The target is a minimum direct gap of 1.74 eV for Mg3TeSe2 (P3m1), with a tolerance of 0.01 eV. The setting to be varied is the biaxial strain in the (0001) plane. All runs use WC in SIESTA. Calculations are available only at the following settings: -1.5, -0.75, 0, +0.75 and +1.5 %.

The first run, at +1.5 %, gives 1.77 eV.

The value from the first run is too high. That run used the outermost setting, so nothing lies further in that direction. We therefore turn to +0.75 %, and obtain 1.74 eV.

The result is close enough to 1.74 eV. The search is complete after two runs.